### On the pressure at which AuSbSeS (Amm2) attains a set Fermi velocity

The pressure is to be found at which AuSbSeS (Amm2) has a Fermi velocity of 7.79 ×10⁵ m/s, within 0.01 ×10⁵ m/s. Calculations are done with PBE in CP2K 2026.2. Calculations are possible at 0, 0.5, 1 and 2 GPa and at no other setting.

At 0 GPa, the first result is 7.65 ×10⁵ m/s. An extreme setting was used first and produced a result below the target. Only one side of the range is left to search. 1 GPa gave 7.74 ×10⁵ m/s. A straight line through the last two runs reaches the target at about 1.56 GPa. The nearest available setting, 2 GPa, gives 7.79 ×10⁵ m/s. This result lies within the tolerance, so no further runs are needed. Total: three runs.